Question for this entry: at which strain along [010] under uniaxial stress does the uniaxial stress of TiWO5 (Pmn2_1) come to 1.0 GPa (within 0.3 GPa)? I answer it with PBE runs in the unnamed plane-wave code. For this, I am restricted to runs at -2, -1, +1 and +2 %.

At -2 % the result is -3.5 GPa. Result is too low. From physics, more stretching needs more tensile stress. Next I ran +1 %, and it gave 1.1 GPa.

Close enough to 1.0 GPa. Search done. I estimate by interpolation that exactly 1.0 GPa lies at about +0.93 %.